## Picking one of the crystals that contain sulfur by its band gap

We want to find, among 13 crystals that contain sulfur, one with a band gap of 1.454 eV, give or take 0.100 eV. I calculate the band gap with PBE+D3 in Quantum ESPRESSO 7.5 for one candidate after the other. The structures used here come from an earlier relaxation with PBEsol, not with the method used for these values. Below, each candidate is listed with its mean atomic mass, which was known beforehand.

| candidate | structure | mean atomic mass (u) |
|---|---|---|
| Bi3Se2S | P-3m1 | 136.2 |
| CdS | zinc blende | 72.2 |
| ZnCd2SeS2 | I-4m2 | 72.2 |
| CdZnS2 | P-4m2 | 60.5 |
| Na2Be3S4 | P-6m2 | 22.4 |
| Hg2TeS | P3m1 | 140.2 |
| NaLaS2 | R-3m | 56.5 |
| Sn4Se3S5 | Cm | 72.7 |
| BaSnSO2 | P4/mmm | 64.0 |
| Cu2ZnSnS4 | I-4 | 54.9 |
| MgCd2SeS2 | P3m1 | 65.4 |
| ZnCu2SnSe2S2 | P-4 | 66.7 |
| Mg3Zn5SeS7 | P3m1 | 44.0 |

For crystals that contain sulfur, earlier results suggest that the mean atomic mass and the band gap mostly move in opposite directions: a higher mean atomic mass tends to mean a smaller band gap. I chose the candidates with this in mind.

Starting with ZnCd2SeS2, the result was 1.065 eV. The value is too low, so the next choice was CdZnS2, whose mean atomic mass is lower at 60.5 u. It came out at 1.510 eV. Since that is close enough to 1.454 eV, this crystal is the one the search was meant to find, and the search ends after two runs.